The aim is the pressure that brings the lattice parameter a of ScAl3 (Cu3Au type) to 3.900 Å, within 0.010 Å. Calculations with PBEsol in VASP 6.6.1 answer this. Computations were restricted to 0, 5, 10, 15 and 20 GPa.

We start at 0 GPa, which gives 4.073 Å. The result is too high. It is known that pressure usually shortens the lattice parameters, which points to 10 GPa. The run at 10 GPa gives 3.952 Å. From a straight line through the last two results, the target lies at about 14.3 GPa. We run at 15 GPa, the nearest setting available, and obtain 3.904 Å. The target of 3.900 Å is thus met within tolerance, after three runs.